Calculations with PBEsol, run in the unnamed plane-wave code, are used to locate the strain along [11-20] under uniaxial stress at which the density of Th2Co17 (R-3m) comes to 10.413 g/cm³, with a tolerance of 0.010 g/cm³. Calculations are available at -3, -1.5, 0, +1.5 and +3 % and at no other settings.

The search opens with a run at 0 %, which gives 10.361 g/cm³. It is known that stretching a crystal usually lowers its density. Given a value that is too low, the search turns to −1.5 %, where the result is 10.416 g/cm³. Since this falls within the tolerance, the search is complete. By interpolation between the runs, a value of exactly 10.413 g/cm³ lies at about −1.42 %.